# SiC (P3m1): isotopically pure lattice thermal conductivity at 300 K as a function of strain along [1-100] under uniaxial stress

The question is at which strain along [1-100] under uniaxial stress the isotopically pure lattice thermal conductivity at 300 K of SiC (P3m1) reaches 317.89 W/(m K), within 3.00 W/(m K). Calculations with PBEsol in VASP answer it. The permitted settings are -2, -1, 0, +1 and +2 %. Runs at other settings are not possible.

At 0 % the result is 333.53 W/(m K). The result is too high. A second point is needed to find the direction. At -1 % the value is 348.31 W/(m K). A straight line through the two latest points reaches the target at roughly +1.1 %. The setting +1 % comes closest. The run there gives 317.28 W/(m K). The tolerance is met. The search is complete after three runs.